**Matching a wanted electron affinity among films that contain phosphorus**

We look among 10 films that contain phosphorus for an electron affinity of 3.74 eV, within 0.05 eV. The electron affinity is computed for a single candidate at a time, using SCAN in GPAW. These calculations start from structures that were already relaxed with PBEsol. The band gap of every candidate is already known from earlier calculations. Here they are.

```
candidate	crystal structure	film	band gap (eV)
GaP(110)	–	8 Å, P at the surface	1.463
Al2GaAsP2(11-20)	P3m1	5.9 Å	0.566
SrInP(001)	–	9 Å, In at the surface	0.313
GaTlAsP(11-20)	R3m	6.2 Å	0.548
Al3Ga2As3P2(010)	Cm	5.9 Å	0.521
AlGa2P3(100)	Imm2	3.9 Å	2.258
AlGaSbP(11-20)	P3m1	12.3 Å	0.934
AlGa2As2P(11-20)	P3m1	7.9 Å	1.332
AlBPN(11-20)	R3m	9.5 Å	1.354
Al3As2P(010)	Cc	17.9 Å	1.244
```

Among films that contain phosphorus, a larger band gap mostly goes with a smaller electron affinity, according to earlier results. The search uses this to pick the next candidate.

1. We start with SrInP(001). The result is 4.61 eV.
2. To bring the value down, we need a larger band gap. AlBPN(11-20) has 1.354 eV and gives 3.89 eV.
3. A linear estimate points to a band gap near 1.571 eV. The nearest remaining candidate is GaP(110), with 1.463 eV. Its result is 4.18 eV.
4. This goes the wrong way. GaP(110) did not follow the trend, which shows that the band gap alone does not decide. We continue. To bring the value down, we need a larger band gap. AlGa2P3(100) has 2.258 eV and gives 3.75 eV.

This crystal is the one that was sought, and the search stops.